Determination of the share of S replaced by O at which Hf2SnS6 (single layer) attains a specified band gap

For Hf2SnS6 (single layer), the share of S replaced by O is to be found at which the band gap equals 1.04 eV within 0.01 eV. Runs are made with PBEsol in VASP. Runs are limited to the following settings: 0, 16.7, 50, 83.3 and 100 %.

The first run, at 0 %, gives 1.02 eV.

The first run was made at an extreme of the available settings, and the value obtained was too low. Only the settings on one side therefore remain, and 50 % is taken next. It gives 1.19 eV.

The results at 0 % and 50 % bracket the target. The next run, at 16.7 %, yields 1.09 eV.

The results for 0 % and 16.7 %, two adjacent settings, bracket the target of 1.04 eV, yet neither lies within the tolerance, so no setting can be given. Of the two, 0 % comes closest, with 1.02 eV. The target is reached at about 5 % when a straight line is drawn between the two results.